At which strain along the line at right angles to a shortest lattice vector under uniaxial stress does the minimum direct gap of PtSe2 (single layer) come to 1.326 eV, within 0.010 eV? Calculations with PBEsol, performed in ABINIT, are used to answer this. Only the following settings can be evaluated: 0, +1, +2 and +4 %.

At 0 %, the initial run gives 1.532 eV. The opening run was placed at the end of the range and returned a value above the target. This leaves candidate settings on one side only. The run at +1 % follows and yields 1.483 eV. The linear estimate based on the last two runs is approximately +4.2 %. The closest setting that can be used is +4 %, and it yields 1.325 eV. This is within the tolerance of the target, and the search ends.

The runs described above are listed below in the order in which they were made.

\begin{tabular}{lr}
\hline
strain (\%) & minimum direct gap (eV) \\
\hline
0 & 1.532 \\
1 & 1.483 \\
4 & 1.325 \\
\hline
\end{tabular}